### Searching over the biaxial strain in the (0001) plane for a wanted band gap of BiBr3 (P6_322)

At which biaxial strain in the (0001) plane does the band gap of BiBr3 (P6_322) reach 2.532 eV, within 0.010 eV? We answer this with calculations using HSE06@PBE in GPAW 26.7.0. Before these calculations, all structures were relaxed with r2SCAN+D3(BJ). Settings in between cannot be run. The allowed settings are -4.5, -3, -1.5 and 0 %.

We start at -1.5 %. The result is 2.507 eV.

The value falls short of the target. A second run is needed to see the trend. At -3 % we get 2.437 eV.

The result moved away from the target. We therefore try 0 %, in the other direction. The result is 2.563 eV.

The search ends without a match. The results for -1.5 % and 0 % lie on either side of 2.532 eV. Both miss the tolerance. We report -1.5 %, with 2.507 eV, as the closest. Between the two results, a straight line reaches 2.532 eV at about -0.8 %.